The task was to find the pressure at which the volume per atom of ZnSn4Se5 (I4/mmm) reached 26.06 Å³, within 0.10 Å³. This was determined with r2SCAN calculations in VASP. The available runs covered 0, 1, 2 and 3 GPa, and nothing in between or beyond.

The search started at 0 GPa, which gave 26.85 Å³. The last result was too high. The next setting, 1 GPa, was chosen on the side indicated by the fact that pressure lowers the volume per atom. It gave 26.01 Å³. That value lay within the tolerance, and the search was closed.